At which biaxial strain in the (001) plane does Ta3Nb3Si4 (Amm2) reach a strain normal to the plane of -1.12 %, within 0.10 %? This is determined by calculations with PBE in GPAW. No runs are provided outside the set -1.6, -0.8, +0.8 and +1.6 %.

The search starts at -1.6 %, which gives 1.23 %. -0.8 % is chosen next. The value so far is too high, and a crystal that is stretched in a plane usually gets thinner across it. The run with -0.8 % gives 0.60 %. The last two runs, joined by a straight line, give an estimate of +1.38 %. At +1.6 %, the nearest setting available, the result is -1.14 %. This is within the tolerance, and the search ends.